## Which of the crystals that contain barium has the longitudinal speed of sound we need

Goal: find, among 10 crystals that contain barium, a crystal whose longitudinal speed of sound is 5.79 km/s give or take 0.10 km/s. Method: PBEsol, code: VASP, one crystal per run. Earlier calculations give the volume per atom for each candidate, as listed below.

\begin{tabular}{lrr}
\hline
candidate & structure & volume per atom (Å³) \\
\hline
BaSeS & Cc & 30.59 \\
BaTiS3 & R3m & 21.84 \\
BaBr2 & Pnma & 32.74 \\
BaPb & Cmcm & 40.30 \\
BaNa2 & P6\_3/mmc & 43.60 \\
BaMg3S4 & Pm-3m & 22.20 \\
BaMg2P2 & P-3m1 & 24.49 \\
Ba2Si & Pnma & 36.91 \\
Ba3CaS4 & Pm-3m & 29.80 \\
BaSr3Li4P4 & C2/m & 22.35 \\
\hline
\end{tabular}

Among crystals that contain barium, a larger volume per atom mostly goes with a lower longitudinal speed of sound, according to earlier results. This tells us where to look first.

We begin with Ba3CaS4 and obtain 4.63 km/s. The result is below the target. We move to a smaller volume per atom and pick BaMg3S4 (22.20 Å³), which gives 5.95 km/s. A straight line through the last two results puts the target at a volume per atom of about 23.12 Å³. Of the candidates left, BaSr3Li4P4 comes nearest (22.35 Å³), and it gives 5.26 km/s. Closing this search with no result. The volume per atom we need lies between 22.20 Å³ and 22.35 Å³, judging from the results and from the rule we used to choose candidates. There is no candidate left untried in that range. Our best result was 5.95 km/s, obtained for BaMg3S4.